Target: a maximum zone-centre phonon frequency without LO shift of 193 cm⁻¹ for W2Mo (CdI2 type), to within 2 cm⁻¹, by varying the biaxial strain in the (0001) plane. Calculations were done with PET-MAD-S 1.6 in UPET. Calculations can only be run at the following settings: -1.5, 0, +1.5 and +3 %.

Starting at 0 %, we obtain 202 cm⁻¹. Too high, but a single run gives no direction, so we added a run at +3 %. It gives 181 cm⁻¹. The last two points, joined by a straight line, meet the target at about +1.3 %. We used +1.5 %, the nearest setting, which gives 192 cm⁻¹. That falls within the tolerance, which ends the search after three runs.